Finding the pressure that gives LiZnP (half-Heusler) a chosen elastic constant C11

The target is an elastic constant C11 of 154 GPa for LiZnP (half-Heusler), with a tolerance of 3 GPa. Runs with PBEsol in Quantum ESPRESSO are made at different values of the pressure until it is met. Runs can be carried out at 0, 3, 6 and 12 GPa, and at no other setting.

Starting at 0 GPa, the calculation returns 138 GPa.

The opening run, at an outermost setting, returned a value below the target. All remaining candidates lie on one side of it. The search continues with 3 GPa, which gives 152 GPa.

This lies within the tolerance of the target, and the search ends.